The aim is to find the biaxial strain in the (001) plane at which the volume per atom of Au2AsPO8 (C2) reaches 16.02 Å³, within 0.01 Å³. Calculations with PBE in VASP are used to answer this. Calculations are available only at the settings 0, +0.5, +1 and +1.5 %.

Starting at 0 %, the calculation produces 15.92 Å³.

It is established that stretching a crystal usually gives it more volume. Since the value so far is too low, the search moved to +1 %, where the calculation gave 16.10 Å³.

A linear estimate from the last two results places the target near +0.56 %. The closest setting that can be used is +0.5 %, and it yields 16.01 Å³.

That result is within the tolerance, and the search is complete after three runs.